An effective hole mass of 0.75 mₑ, within 0.06 mₑ, is sought among 15 crystals of space group Amm2. Candidates are calculated one after another with PBE in GPAW. For each candidate, the minimum direct gap was calculated earlier. These values appear below.

```
candidate   minimum direct gap (eV)
KScZr2O6                      3.677
Cs2LiSbBr6                    0.582
TiGeO3                        2.366
Y4ZrHfO10                     4.485
HfGeO3                        3.050
Zn3CdS4                       1.564
KNa2S3                        1.619
Sr2ZrSnO6                     2.761
TiGe2SnO6                     1.941
PbTiO3                        2.590
Zr3TiSe8                      0.713
LaNbPb2O6                     2.936
Zn3CdTe4                      0.833
Si3SnC4                       1.311
Zn3CdSe4                      0.833
```

Earlier results for crystals of space group Amm2 suggest a rule. A larger minimum direct gap mostly comes with a larger effective hole mass. Candidates were chosen with this in mind.

The search begins with Zn3CdS4, which gives 0.37 mₑ. This falls short of the target. TiGeO3 is chosen next, since its minimum direct gap of 2.366 eV is larger. The result is 0.77 mₑ. The crystal meets the condition. The search took two runs.